Using VASP with PBEsol+D4, candidates among 8 crystals of two elements are calculated one by one until one has a density of 4.2 g/cm³, within 0.1 g/cm³.

Candidates with their known mean atomic mass:

| candidate | structure | mean atomic mass (u) |
|---|---|---|
| MoSi2 | P6_222 | 51 |
| Al2Cu | P4/mmm | 39 |
| In3As | Cu3Au type | 105 |
| SnTe | CsCl type | 123 |
| CuO | C2/c | 40 |
| AlFe | CsCl type | 41 |
| NbTe | WC type | 110 |
| CoO | rock salt | 37 |

Among crystals of two elements, a higher mean atomic mass mostly goes with a higher density, according to earlier results. The choice follows this. The first calculation, for AlFe, gives 6.1 g/cm³. To bring the value down, Al2Cu is chosen (mean atomic mass 39 u, lower). Result: 4.2 g/cm³. This crystal fits the target, and the search ends after two runs.